The task is to find the biaxial strain in the (111) plane at which ScAl3 (Cu3Au type) has a Fermi velocity of 7.40 ×10⁵ m/s, within 0.05 ×10⁵ m/s, using r2SCAN in the unnamed code. Calculations are available only at the following settings: 0, +0.8, +1.6 and +2.4 %.

The search begins at +2.4 %, with a result of 7.27 ×10⁵ m/s. Since the first run sat at the edge of the available settings and fell short, the next run uses +0.8 % from the remaining side. The result is 7.70 ×10⁵ m/s.

A linear estimate from the last two runs points to about +1.92 %. The closest setting available is +1.6 %, which gives 7.50 ×10⁵ m/s. Neither +1.6 % nor +2.4 % gives a result within the tolerance, although the target of 7.40 ×10⁵ m/s lies between their results and no setting exists between them. The closer of the two is +1.6 %, with 7.50 ×10⁵ m/s. Linear interpolation puts the target near +1.95 %.